# Search among crystals that contain scandium for a target formation energy

We require a crystal, from 11 crystals that contain scandium, whose formation energy is −1.24 eV/atom (tolerance 0.10 eV/atom). Each candidate is calculated in turn with the unnamed plane-wave code at the r2SCAN level.

For guidance, the mean atomic mass of each candidate, already known, is tabulated below.

```
candidate,structure,mean atomic mass (u)
Sr2ScBiO6,R-3,52.52
ScAl2,cubic Laves,32.97
ScIn5N6,P31m,58.59
ScBN2,Pmc2_1,20.95
Sc3S2,R-3m,39.80
LiScAuSn,F-43m,91.89
MgScTlAg,F-43m,95.38
ScGa2InO6,P1,39.52
ScAl2Ga3As6,P31m,63.14
LuYSc2O6,Imm2,44.98
ScIn4SbAs5N,P3m1,84.55
```

The selection draws on earlier results for crystals that contain scandium, in which a higher mean atomic mass has mostly been accompanied by a higher formation energy.

1. First candidate: ScAl2, giving a formation energy of −0.55 eV/atom.
2. Since the value is too high, the search moves to a lower mean atomic mass and takes ScBN2 (20.95 u), which yields −1.19 eV/atom.

This crystal fits the target, and the search stops here.